Target band gap: a search among crystals that contain carbon

This memo tracks a search through 11 crystals that contain carbon for a band gap of 4.2 eV, within 0.2 eV. Each candidate is run separately with PBE0@PBE in GPAW. The crystal structures had been relaxed beforehand with PBE. Each candidate's mean atomic mass is known beforehand and is listed here.

| candidate | mean atomic mass (u) |
|---|---|
| SiC (zinc blende) | 20 |
| SiGeC14 (Imm2) | 17 |
| Si3Ge2C5 (Cm) | 29 |
| Zr3HfC4 (P-43m) | 63 |
| Li2CO3 (C2/c) | 12 |
| NaCNO (R3m) | 16 |
| Ge2CO6 (C2) | 28 |
| GeC (zinc blende) | 42 |
| SrC2 (C2/c) | 37 |
| GeC (R-3m) | 42 |
| Ca2SiCO6 (R32) | 22 |

Among crystals that contain carbon, those with a higher mean atomic mass mostly have a smaller band gap, judging by earlier results. That shapes which candidate we try.

First up is GeC (zinc blende), with a band gap of 3.0 eV. We fell short, so the next pick has a lower mean atomic mass. That is SrC2, with 37 u, giving 4.3 eV. The search is done, since this crystal is the match. Total: two runs.